We want a crystal with a longitudinal speed of sound of 5.0 km/s, within 0.2 km/s, from a list of 10 crystals of space group P4/mmm. Method: PET-MAD-S 1.6, program: UPET, one candidate per run.

Each candidate's volume per atom is known from previous calculations and listed below.

```
candidate	volume per atom (Å³)
AlIr2W	14.2
ThSc	28.6
LaIn2Sn	26.7
TiNbCN	10.5
TiAgRu2	15.0
VMoC2	9.7
Li3TlTeSe2	26.7
ZrInN2	12.5
Sr2LuVO6	13.1
ReWO6	13.4
```

For crystals of space group P4/mmm, past results show volume per atom and longitudinal speed of sound mostly moving in opposite directions: a larger volume per atom, a lower longitudinal speed of sound. That steers the search. First candidate: VMoC2, with a longitudinal speed of sound of 8.0 km/s. The last result is above the target, so the search moves to a larger volume per atom. TiAgRu2, with 15.0 Å³, gives 4.9 km/s. That settles it: this is the crystal we were looking for.